For CaTiB4C4 (P4/m), which biaxial strain in the (001) plane brings the volume per atom to 8.936 Å³? We accept a result within 0.020 Å³. Calculations are done with PET-OMat-S, using UPET 0.3.1. Runs are possible only at -3, -2, -1 and 0 %.

At 0 %, the first run gives 9.406 Å³.

The current result is too high. We know that stretching a crystal usually gives it more volume. So we move to -2 %. The result there is 9.079 Å³.

A straight line through the last two runs reaches the target at about -2.9 %. The nearest available setting is -3 %. It gives 8.922 Å³.

That is close enough to 8.936 Å³. We stop here.

For reference, the full list of runs follows. They are in the order they were done.

\begin{tabular}{lr}
\hline
strain (\%) & volume per atom (Å³) \\
\hline
0 & 9.406 \\
-2 & 9.079 \\
-3 & 8.922 \\
\hline
\end{tabular}